The question here is which of 14 crystals that contain copper has a Drude plasma energy of 5.7 eV, within 0.2 eV. We calculate the Drude plasma energy one candidate at a time with PBEsol in the unnamed code.

Earlier calculations give us the Fermi velocity of every candidate, as listed here:

| candidate | mean Fermi velocity (×10⁵ m/s) |
|---|---|
| GaCuAg (P3m1) | 9.8 |
| AlCuIrRu (P4mm) | 2.8 |
| Al2CuRu (P4/mmm) | 6.5 |
| TiAlCuRh (F-43m) | 2.8 |
| Ta2CuW (P4/mmm) | 3.2 |
| NbCu2Pt (P4/mmm) | 3.0 |
| TaCu2 (P6/mmm) | 5.3 |
| TaCo2Cu (P4/mmm) | 4.2 |
| CuRh3 (P-6m2) | 3.2 |
| Cu2Pd (I4/mmm) | 8.5 |
| InNiCu2 (P4/mmm) | 6.0 |
| AlCu2Ag (P-6m2) | 9.3 |
| AlCuWMo (F-43m) | 5.1 |
| MgCuSn (half-Heusler) | 10.0 |

Earlier results give a useful rule for crystals that contain copper: where the Fermi velocity is higher, the Drude plasma energy is mostly higher as well. We let this guide the choice.

We begin with TaCo2Cu. The calculation gives 2.8 eV.

As the result falls short of the target, AlCu2Ag, with a higher Fermi velocity of 9.3 ×10⁵ m/s, is calculated next and gives 8.1 eV.

If we draw a straight line through the last two points, the target sits near a Fermi velocity of 7.0 ×10⁵ m/s. The nearest remaining candidate is Al2CuRu, at 6.5 ×10⁵ m/s, which gives 5.6 eV.

That matches the target of 5.7 eV, and we can stop after three runs.